The question is this. At which thickness of a film with (001) faces does the electron affinity of RbF (rock salt) reach 0.908 eV, within 0.004 eV? Calculations with LDA in GPAW will answer it. Runs are possible at 8.2, 10.9, 13.7 and 16.4 Å, and at no other setting.

The search starts at 10.9 Å, which gives 0.919 eV. The value is too high, but one run gives no direction. A further run at 8.2 Å is needed. It yields 0.971 eV. The last step went the wrong way. The next run is at 16.4 Å, on the other side. It gives 0.889 eV. The target lies between the results at 10.9 Å and 16.4 Å. The next run is therefore at 13.7 Å, between the two. It gives 0.908 eV. This meets the target. At 13.7 Å, the value is 0.908 eV, close enough to 0.908 eV. The search took four runs.

The runs described so far are gathered in the table below, in their original order.

```
thickness (Å),electron affinity (eV)
10.9,0.919
8.2,0.971
16.4,0.889
13.7,0.908
```